The aim is to find the biaxial strain in its plane at which ZrPtSe2S2 (single layer) has a minimum direct gap of 0.95 eV, within 0.01 eV. The runs were made with PBEsol in GPAW. For this question the available settings are -0.75, 0, +0.75 and +1.5 %. No other values can be computed.

A first run is made at 0 %. It gives 1.00 eV. The value is above the target, and a single run does not show which way to go. A second run at +1.5 % gives 1.08 eV.

Following a straight line through the last two runs, the target lies near -0.94 %. The next run uses -0.75 %, the nearest setting, and gives 0.95 eV. Since this falls within the tolerance, the search is complete after three runs.

For reference, all of these runs are collected in the following table in the order they were carried out.

```
strain (%),minimum direct gap (eV)
0,1.00
1.5,1.08
-0.75,0.95
```